The lattice parameter a of Ti2NiPdSi4 (Pm) is to be brought to 4.699 Å, within 0.002 Å, by a suitable choice of pressure. The calculations use PET-OMat-S in UPET. The choice is limited to 0, 1.5, 3 and 4.5 GPa, since these are the only settings at which runs can be made.

The search starts at 0 GPa, with a result of 4.721 Å.

It is known that pressure usually shortens the lattice parameters. As the value obtained so far is too high, the search moves to 1.5 GPa, and the result there is 4.711 Å.

Drawing a straight line through the two latest points puts the target at roughly 3.3 GPa. At 3 GPa, the nearest available setting, the result is 4.700 Å.

This is close enough to the target to fall within the tolerance, and the search finishes with three runs.